There are 10 candidates, all of them films with (001) faces that contain germanium. We want one with an ionisation energy of 4.8 eV, accurate to 0.1 eV. The calculations use PBE, run in GPAW. Before starting, we collect the band gap of each candidate. These results come from earlier calculations and appear in the table below.

<table>
<tr><th>candidate</th><th>crystal structure</th><th>film</th><th>band gap (eV)</th></tr>
<tr><td>Ge(001)</td><td>diamond</td><td>10.1 Å, H-capped</td><td>0.9</td></tr>
<tr><td>MgGeO3(001)</td><td>C2/m</td><td>11.8 Å</td><td>2.5</td></tr>
<tr><td>Si2Ge(001)</td><td>C2/m</td><td>13.5 Å, H-capped</td><td>0.7</td></tr>
<tr><td>Si3Ge2(001)</td><td>C2/m</td><td>5.4 Å, H-capped</td><td>2.1</td></tr>
<tr><td>SiGe2(001)</td><td>Cmcm</td><td>13.1 Å, H-capped</td><td>0.4</td></tr>
<tr><td>GeSnO4(001)</td><td>P2/c</td><td>10.1 Å</td><td>0.7</td></tr>
<tr><td>ZrGeO4(001)</td><td>–</td><td>11 Å, O at the surface</td><td>3.6</td></tr>
<tr><td>SiGeSn2(001)</td><td>C2/m</td><td>7.5 Å, H-capped</td><td>0.7</td></tr>
<tr><td>SiGe2Sn(001)</td><td>C2/m</td><td>21.3 Å, H-capped</td><td>0.2</td></tr>
<tr><td>Si4Ge(001)</td><td>C2/m</td><td>8.3 Å, H-capped</td><td>1.5</td></tr>
</table>

We can use a trend found in earlier results for films with (001) faces that contain germanium. In these crystals, the ionisation energy is mostly higher where the band gap is larger. That guides our choice.

1. We start with ZrGeO4(001). The calculation gives 7.5 eV.
2. This is too high. So we choose a crystal with a smaller band gap: Ge(001), with 0.9 eV. It gives 4.8 eV.

The result agrees with the target 4.8 eV within the tolerance. The search ends with this crystal after two runs.